Which biaxial strain in the (001) plane gives Ta2NbCo12W (I4/mmm) a density of 12.34 g/cm³? The tolerance is 0.02 g/cm³. Runs with PBEsol in VASP settle this. Runs are available only at the following settings: -0.8, 0, +0.8 and +1.6 %.

Starting at +0.8 % gives a value of 12.12 g/cm³.

The value so far is too low. It is known that stretching a crystal usually lowers its density. The next setting is chosen on the side this points to. That setting is 0 %. It gives 12.22 g/cm³.

A linear estimate from the last two runs puts the target near -0.96 %. The run is made at -0.8 %, the closest setting. The result is 12.33 g/cm³.

The result matches the target of 12.34 g/cm³ within the tolerance. The search stops after three runs.

The runs are summarized below. The rows follow the sequence of calculations.

\begin{tabular}{lr}
\hline
strain (\%) & density (g/cm³) \\
\hline
0.8 & 12.12 \\
0 & 12.22 \\
-0.8 & 12.33 \\
\hline
\end{tabular}